There are 13 crystals that contain phosphorus to choose from. We look for one with a minimum direct gap of 2.1 eV, within 0.1 eV, calculating one candidate at a time with PBEsol in Quantum ESPRESSO.

The formation energy of each candidate has been calculated before. The table that follows reports these results.

| candidate | structure | formation energy (eV/atom) |
|---|---|---|
| AlGaInP3 | Imm2 | −0.3808 |
| Ga3In4AsP6 | R3m | −0.2447 |
| AuAsP2S7 | C2 | −0.0614 |
| Li3AgPCl | R3m | −0.7016 |
| Al3GaInP5 | R3m | −0.4505 |
| Ga3AsP2 | P-4m2 | −0.3689 |
| Al2BP3 | Imm2 | −0.3756 |
| Li3PO4 | I4/mmm | −2.0210 |
| Al6AsP5 | P-4m2 | −0.5519 |
| Al2GaInP4 | Pm | −0.4283 |
| Al4InAs2P3 | Imm2 | −0.4430 |
| Al4SbP3 | Amm2 | −0.4032 |
| Zn2PHS5 | P-1 | −0.4168 |

Among crystals that contain phosphorus, a higher formation energy has in earlier results mostly gone together with a smaller minimum direct gap. The search draws on this tendency.

For Al4SbP3, the first candidate, the calculation yields 0.4 eV. Since the value is too low, the next candidate should have a lower formation energy. For Li3PO4 (−2.0210 eV/atom), the result is 3.5 eV. The next candidate, Li3AgPCl, has a higher formation energy of −0.7016 eV/atom, since the last result was too high. It gives 2.1 eV. With this result the target is met within the tolerance. This crystal is the answer, and the search took three runs.